A chosen transverse strain for TiSiGe (F222), reached by varying the strain along [100] under uniaxial stress

The target for TiSiGe (F222) is a transverse strain of -1.15 %, within 0.10 %. The setting to find is the strain along [100] under uniaxial stress, and CHGNet 0.3.0 calculations in the chgnet package are used for it. Only a fixed set of settings can be run here: -3, -1.5, +1.5 and +3 %.

The first run, at +1.5 %, gives -0.56 %.

The value so far is too high. Since a crystal that is stretched in one direction usually shrinks across it, the next setting to try is +3 %. It gives -1.17 %.

That matches -1.15 % within the tolerance, so no more runs are needed.